The task is to find, among 11 crystals that contain indium, a crystal whose effective electron mass is 0.78 mₑ within 0.03 mₑ. Each candidate is computed in turn with mBEEF in VASP.

Earlier calculations give the following values of band gap for the candidates.

| candidate | structure | band gap (eV) |
|---|---|---|
| InBN2 | P-4m2 | 1.140 |
| KInSe2 | R-3m | 1.781 |
| YScIn2N4 | R3m | 1.629 |
| InPF6 | R-3 | 5.278 |
| InSbF6 | R-3 | 3.752 |
| LaInSe3 | Pnma | 1.315 |
| LuScIn2N4 | P2/m | 2.115 |
| ScAlIn2N4 | P2/m | 1.316 |
| YScIn2N4 | P2/m | 2.195 |
| Na4InBH8Cl2O8 | P-4m2 | 4.416 |
| InAsF6 | R-3 | 4.034 |

Here we rely on earlier results for crystals that contain indium, in which a larger band gap mostly goes together with a larger effective electron mass. We begin with Na4InBH8Cl2O8 and obtain 0.58 mₑ. Too low, then. Next is InPF6, whose band gap of 5.278 eV is larger, and it yields 0.77 mₑ. With this crystal the search ends after two runs.